At which biaxial strain in the (001) plane does the minimum direct gap of CeO2 (fluorite) reach 3.58 eV, within 0.01 eV? We answer this with HSEsol calculations in VASP. The geometries used here come from earlier relaxations with r2SCAN. Runs can be performed at -1.5, -0.75, 0, +0.75 and +1.5 %, but not at any intermediate setting.

At -1.5 %, the first result is 3.72 eV. A value that is too high at an end setting leaves only one direction open. Moving that way, we try 0 % next and find 3.65 eV. A straight line through the last two runs reaches the target at about +1.50 %. The nearest available setting, +1.5 %, gives 3.51 eV. A linear estimate from the last two results points to about +0.75 %, so we run at +0.75 % and obtain 3.59 eV. That result meets the target of 3.58 eV within the tolerance, and we stop after four runs.

Here is the full list of runs, in the same order as they were made.

```
strain (%)  minimum direct gap (eV)
-1.5                           3.72
0                              3.65
1.5                            3.51
0.75                           3.59
```